This search looks for a minimum direct gap of 2.03 eV, within 0.06 eV, among 16 crystals that contain arsenic. Each candidate is calculated in turn with r2SCAN in the unnamed plane-wave code. The mean atomic mass is already known for every candidate, as listed below.

```
candidate     structure  mean atomic mass (u)
AlGa5As6             R3                    69
BaMg2As2          P-3m1                    67
Al5GaAs6           P31m                    55
Ga3AsP2O12           C2                    30
Al2CuAsSe2        I-4m2                    58
GaB2SbAs2          P3m1                    60
Al2AsP            P-4m2                    40
Al4SbAs2P            Cm                    51
AlGa2Sb2As       C222_1                    81
AlGa2InAs4         P3m1                    73
Cd2Ge2AsP3           C2                    67
Al5Ga3Sb4As4         Cm                    71
Sr3Si2As4          C2/c                    69
KAg2AsO4          I-42m                    49
GaIn4As2P3        I-4m2                    77
In5As2P3             Cm                    82
```

In earlier results for crystals that contain arsenic, a higher mean atomic mass usually accompanies a smaller minimum direct gap. Candidates are chosen with this in mind.

The first candidate is AlGa2InAs4. Its minimum direct gap comes out as 0.71 eV. The result is too low. We therefore pick a crystal with a lower mean atomic mass: Al5GaAs6, at 55 u. It gives 1.99 eV. The target, 2.03 eV, is thus met by this crystal. In total the search took two runs.